We searched 9 sheets that contain tungsten for an in-plane Young's modulus of 85.90 N/m (tolerance 2.00 N/m), calculating one candidate after another with PBE in VASP.

Previous calculations provide the mean nearest-neighbour distance for every candidate, listed below.

| candidate | mean nearest-neighbour distance (Å) |
|---|---|
| WS2 | 2.4198 |
| TaWSeS3 | 2.4586 |
| WTe2 | 2.7612 |
| WTeS | 2.5378 |
| WTeSe | 2.6114 |
| WO2 | 2.0568 |
| WSe2 | 2.5498 |
| WMoSe4 | 2.5562 |
| WMoS4 | 2.4138 |

Among earlier results for sheets that contain tungsten, those with a larger mean nearest-neighbour distance mostly have a lower in-plane Young's modulus, which guides the choice here.

1. Starting with WTeSe, we obtain 100.53 N/m.
2. That is too high, so next is a crystal with a larger mean nearest-neighbour distance: WTe2, at 2.7612 Å. It gives 86.11 N/m.

That identifies the crystal sought, and no further candidates are needed.